## Value of the strain along [111] under uniaxial stress for a chosen transverse strain in LiAl (Fd-3m)

Which strain along [111] under uniaxial stress gives LiAl (Fd-3m) a transverse strain of 0.226 %, within 0.030 %? Runs with PET-OMat-S in UPET settle the question. Calculations are available only at the following settings: -3, -1.5, +1.5 and +3 %.

Starting at -1.5 %, the value comes out as 0.170 %. It is known that a crystal that is stretched in one direction usually shrinks across it. As the value is too low, the search moves to -3 % and obtains 0.328 %. The target of 0.226 % falls between the results for -3 % and -1.5 %, which are neighbours among the available settings. Neither result is within the tolerance, so the search ends without a match. The nearest value, 0.170 %, comes from -1.5 %, and linear interpolation places the target at about -2.0 %.